### BN (R3m): finding the right number of layers for a target minimum direct gap

This search looks for the number of layers that brings the minimum direct gap of BN (R3m) to 6.367 eV (tolerance 0.020 eV). Calculations use PBE0@PBE in GPAW 26.7.0. The crystal structures were relaxed beforehand with rev-vdW-DF2. The available settings are limited to 1, 2, 3 and 4 layers, and the answer must be sought among these.

The first run, at 1 layer, gives 6.830 eV. Since the first run already used an extreme setting and its value was too high, the search can only move one way. 2 layers is next and gives 6.659 eV. Good direction, too small a step. Going further to 3 layers gives 6.518 eV. That moved toward the target but fell short, so a run further on at 4 layers gives 6.379 eV. That matches 6.367 eV within the tolerance. Search finished.